This search looks for a substitution energy of 0.5 eV, within 0.1 eV, among 12 phosphorus-doped crystals that contain selenium. Each candidate is calculated in turn, using PET-OMat-S+D3(BJ) in UPET.

Below is the change in volume per atom for each candidate. These values come from earlier calculations.

```json
[
  {"candidate": "WMoTeSe3", "crystal structure": "P3m1", "defect": "P-doped, cell of 24 atoms", "change in volume (%)": -1.72},
  {"candidate": "MgZn2SeS2", "crystal structure": "P3m1", "defect": "P-doped, +1.5% biaxial strain in the (0001) plane, cell of 24 atoms", "change in volume (%)": -0.52},
  {"candidate": "Se", "crystal structure": "P3_121", "defect": "P-doped, cell of 27 atoms", "change in volume (%)": -2.64},
  {"candidate": "Hf2Se3S", "crystal structure": "P3m1", "defect": "P-doped, cell of 24 atoms", "change in volume (%)": -0.52},
  {"candidate": "Sb2TeSe2", "crystal structure": "R-3m", "defect": "P-doped, cell of 35 atoms", "change in volume (%)": -2.43},
  {"candidate": "MoTeSe", "crystal structure": "P-6m2", "defect": "P-doped, cell of 24 atoms", "change in volume (%)": -1.23},
  {"candidate": "Ga3InSe3S", "crystal structure": "P3m1", "defect": "P-doped, cell of 32 atoms", "change in volume (%)": -1.03},
  {"candidate": "WSeS", "crystal structure": "P-6m2", "defect": "P-doped, cell of 36 atoms", "change in volume (%)": -0.22},
  {"candidate": "Al2SeS", "crystal structure": "P-6m2", "defect": "P-doped, cell of 32 atoms", "change in volume (%)": 0.27},
  {"candidate": "K3SbSe4", "crystal structure": "R3c", "defect": "P-doped, cell of 32 atoms", "change in volume (%)": -0.33},
  {"candidate": "MgZnSe2", "crystal structure": "P3m1", "defect": "P-doped, cell of 36 atoms", "change in volume (%)": -0.24},
  {"candidate": "Zr2Hf3Se10", "crystal structure": "P-3m1", "defect": "P-doped, cell of 45 atoms", "change in volume (%)": -0.64}
]
```

The choice follows a trend seen in earlier results for phosphorus-doped crystals that contain selenium. When the change in volume per atom is larger, the substitution energy is mostly higher too. First candidate: P-doped MgZn2SeS2. Result: 1.9 eV. Too high. We pick a candidate with a smaller change in volume per atom, P-doped Sb2TeSe2 (−2.43 %). The result is 0.9 eV. This is too high. So a crystal with a smaller change in volume per atom is next: P-doped Se, with −2.64 %. It gives 0.6 eV. The search is complete. This is the crystal it was looking for.